Target: a mean nearest-neighbour distance of 2.741 Å for Nb2WMo3 (Cmm2), within 0.003 Å, reached by adjusting the biaxial strain in the (001) plane. Method: PBE, in VASP. Within this protocol, a run can be made at each of -3, -2, -1 and 0 %, and at no setting outside this list.

We begin at 0 %, which yields 2.752 Å. Because stretching a crystal usually moves its atoms apart, a result that is too high tells us which side to search next. The protocol takes -2 % and obtains 2.725 Å. A linear estimate from the last two points puts the target near -0.8 %, so the run is made at -1 %, the closest setting available, and gives 2.741 Å. That is within the tolerance, and no further run is needed.